**Finding the pressure at which Si8SnC (R3m) reaches the wanted density**

The task was to find, by calculation with LDA in CP2K 2026.2, the pressure at which Si8SnC (R3m) has a density of 3.338 g/cm³ within 0.010 g/cm³. I should say that runs are possible at 0, 3, 6 and 9 GPa and at nothing in between.

Starting at 0 GPa, the result was 3.153 g/cm³. The value so far is too low. Since pressure raises the density, the next setting belongs on the side that corrects this, so I tried 3 GPa, which gives 3.252 g/cm³. A linear estimate from the last two runs gives about 5.6 GPa. The next run was therefore at 6 GPa, the nearest available setting, with a result of 3.344 g/cm³. That meets the target within the tolerance, so there was no need to go further. In all, the search used three runs.